The question was which of 8 crystals that contain oxygen had a density of 8.254 g/cm³, within 0.090 g/cm³. We calculated the density one candidate at a time, with r2SCAN in VASP. We already had the mean atomic mass for each candidate, as the table below shows.

| candidate | mean atomic mass (u) |
|---|---|
| TaNbO5 (P2_1/m) | 50.55 |
| Al2FeRuO6 (C2/m) | 30.69 |
| CO2 (P3_121) | 14.67 |
| LaAl4Bi3O12 (Im-3m) | 53.29 |
| AlGaCu2O4 (C2/m) | 35.97 |
| MgZrO3 (R3c) | 32.71 |
| Al2O3 (R3m) | 20.39 |
| Sr2CuTeO6 (I4/m) | 46.24 |

Earlier results for crystals that contain oxygen showed that those with a higher mean atomic mass mostly had a higher density. We used that to guide the choice. The first candidate was Al2FeRuO6, and its density came out as 4.197 g/cm³. That was too low, so the next crystal had a higher mean atomic mass. It was LaAl4Bi3O12, with 53.29 u, and it gave 8.299 g/cm³. So this was the crystal we had been looking for.